Target: density of In2SbI (P6_3mc) equal to 5.040 g/cm³, tolerance 0.010 g/cm³. Variable: biaxial strain in the (0001) plane. Method: PET-OMat-S+D3(BJ). Program: UPET 0.3.1. Runs are available only at the following settings: -1, 0, +1 and +2 %.

The first run is made at 0 % and gives 4.959 g/cm³.

Because stretching a crystal usually lowers its density, and the value obtained so far is too low, the search moves to -1 %. This run gives 5.039 g/cm³.

The search is terminated: the tolerance is satisfied after two runs.